This problem asks for the strain along [010] under uniaxial stress that brings the mean nearest-neighbour distance of NiPtSi2 (Pmc2_1) to 2.329 Å, within 0.001 Å. Each run is a CHGNet 0.3.0 calculation in the chgnet package. Runs are possible at 0, +1.2, +2.4 and +3.6 %, and at no intermediate or other setting.

A first run is made at 0 %. It gives 2.324 Å. It is known that stretching a crystal usually moves its atoms apart. As the value so far is too low, the next setting lies on the side this indicates, and the run at +2.4 % gives 2.329 Å. The target is thus met within the tolerance, and the search concludes after two runs.